The question is at which strain along [0001] under uniaxial stress the maximum zone-centre phonon frequency without LO shift of GaInP2 (R3m) reaches 329.0 cm⁻¹, within 0.5 cm⁻¹. Calculations with PET-OMat-S in UPET 0.3.1 answer it. Calculations are available only at 0, +0.5, +1 and +1.5 %.

The initial run at +0.5 % yields 335.4 cm⁻¹. The value is too high, but one run cannot show the direction. A second run at +1 % gives 332.2 cm⁻¹. By a linear estimate from the last two runs, the target lies at about +1.50 %. The nearest setting, +1.5 %, yields 329.0 cm⁻¹. This lies within the tolerance, and the search ends after three runs.